Using PBE+D3(BJ) in VASP, we looked for the biaxial strain in the (0001) plane at which the density of Sn4Se3S5 (P3m1) comes to 4.99 g/cm³, allowing a deviation of 0.01 g/cm³. The available runs are restricted to 0, +1, +2 and +3 %, and intermediate settings were not computed.

At 0 %, the starting point, the result is 5.08 g/cm³. It is known that stretching a crystal usually lowers its density. As the value so far is too high, the search turned to +2 %, where the result was 4.97 g/cm³. Between 0 % and +2 % the value passes the target, so +1 % is chosen next. The result is 5.03 g/cm³. None of the available settings gives a result within the tolerance of the target. The target, 4.99 g/cm³, sits between the results at the adjacent settings +1 % and +2 %. The closer one is +2 %, at 4.97 g/cm³, and linear interpolation places the target at roughly +1.7 %.